My aim in this section is to find the biaxial strain in the (111) plane at which KTaO3 (cubic perovskite) attains a minimum direct gap of 2.54 eV, to within 0.01 eV. The calculations were done with PBEsol, using GPAW. The available data are limited to the settings 0, +0.8, +1.6 and +2.4 %.

A first calculation at +2.4 % yields 2.45 eV. I began at one end of the range of settings, and the result there was too low. All remaining candidates lie on the opposite side, so the second run uses +0.8 %. It gives 2.63 eV. Drawing a straight line through the two most recent points, I expect the target at about +1.60 %. The nearest setting I can use is +1.6 %, giving 2.54 eV. That is close enough to 2.54 eV, and the search is complete.